Biaxial strain in the (001) plane required for a target in-plane stress in HfH2 (I4/mmm)

At which biaxial strain in the (001) plane does HfH2 (I4/mmm) have an in-plane stress of 3.706 GPa, within 0.300 GPa? This is determined with r2SCAN calculations in the unnamed plane-wave code. Permitted settings for the runs are -1.6, -0.8, +0.8 and +1.6 %. Intermediate values are not available.

A first calculation at +0.8 % yields 1.840 GPa.

The current value is too low, and more stretching needs more tensile stress. The search therefore moves to +1.6 %. The result there is 3.573 GPa. This is close enough to 3.706 GPa. The search is complete.